Here, 10 crystals of space group Aea2 are candidates, and the task is to find one whose formation energy is -2.66 eV/atom, within 0.04 eV/atom. Formation energy is calculated for each in turn with PBE+U in VASP. Values of the volume per atom from earlier calculations are collected below for all candidates.

```json
[
  {"candidate": "Sr3VCoO7", "volume per atom (Å³)": 13.09},
  {"candidate": "BaGd2Ta2O9", "volume per atom (Å³)": 14.53},
  {"candidate": "Ba3VCoO7", "volume per atom (Å³)": 14.61},
  {"candidate": "BaSrFeF6", "volume per atom (Å³)": 17.16},
  {"candidate": "Sr3MnCrO7", "volume per atom (Å³)": 12.64},
  {"candidate": "BaSrNiF6", "volume per atom (Å³)": 16.80},
  {"candidate": "SrCaMnF6", "volume per atom (Å³)": 14.62},
  {"candidate": "Ba3NbCoO7", "volume per atom (Å³)": 15.55},
  {"candidate": "Sr3NbCoO7", "volume per atom (Å³)": 13.93},
  {"candidate": "Sr3TaCoO7", "volume per atom (Å³)": 14.04}
]
```

Earlier results for crystals of space group Aea2 show that those with a larger volume per atom mostly have a lower formation energy, and this guides the choice.

For the first candidate, BaSrFeF6, the result is -3.65 eV/atom. Sr3TaCoO7 follows, as its volume per atom of 14.04 Å³ is smaller and the last result was too low. The result is -2.95 eV/atom. From a linear estimate through the last two results, the target lies near a volume per atom of 12.75 Å³. The closest remaining candidate is Sr3MnCrO7, at 12.64 Å³, giving -2.66 eV/atom. This is within the tolerance of the target, so this crystal is the one sought.